At which biaxial strain in the (100) plane does the minimum direct gap of NbAlPb2O6 (P4/mmm) reach 0.91 eV, within 0.01 eV? Calculations with PBE in GPAW answer the question. Calculations are available only at -1, 0, +1 and +2 %.

Starting at -1 %, the result is 0.82 eV.

The search began at the end of the range of settings, where the result came out too low. This leaves settings on one side only. With 0 % the calculation gives 0.91 eV. The result is within the tolerance, and with that the search is complete after two runs.